**Biaxial strain in the (001) plane and the mean nearest-neighbour distance of SiC (zinc blende)**

Calculations with revTPSS in VASP 6.6.1 are used to determine the biaxial strain in the (001) plane at which SiC (zinc blende) has a mean nearest-neighbour distance of 1.8676 Å, within 0.0010 Å. Because the runs were restricted to -3.6, -2.4, -1.2 and 0 %, intermediate settings are not considered here.

For the first run, at 0 %, the value obtained is 1.8865 Å. It is known that stretching a crystal usually moves its atoms apart. With the current value too high, the search therefore continues at -2.4 %, where the result is 1.8671 Å. This lies within the tolerance, and the search ends.